Search over biaxial strain in the (001) plane for a target volume per atom of Ga2AsP (P-4m2)

To find the biaxial strain in the (001) plane giving Ga2AsP (P-4m2) a volume per atom of 23.309 Å³ (tolerance 0.020 Å³), a series of GFN1-xTB calculations was run in tblite. Only the settings -0.5, 0, +0.5 and +1 % can be run.

The search starts at 0 %, with a result of 23.177 Å³.

Given that the present value is too low and that stretching a crystal usually gives it more volume, the appropriate next setting is +0.5 %. It gives 23.296 Å³. The result is within the tolerance, so no further runs are needed. Total: two runs.